To identify the strain along [110] under uniaxial stress giving a uniaxial stress of 0.67 GPa (tolerance 0.08 GPa) for AlAgSe2 (I-42d), we performed r2SCAN calculations in VASP at several settings. Runs are available at -1.6, -0.8, +0.8 and +1.6 % and at no other settings.

A calculation at +1.6 % gives a value of 0.84 GPa. The value obtained so far is too high. Since more stretching needs more tensile stress, the next run was made at +0.8 %, which gives 0.42 GPa. Settings +0.8 % and +1.6 % are adjacent among those available, and the target of 0.67 GPa lies between their results, yet neither result falls within the tolerance. The closer of the two is +1.6 %, with 0.84 GPa. A linear interpolation between the two results reaches the target at about +1.28 %.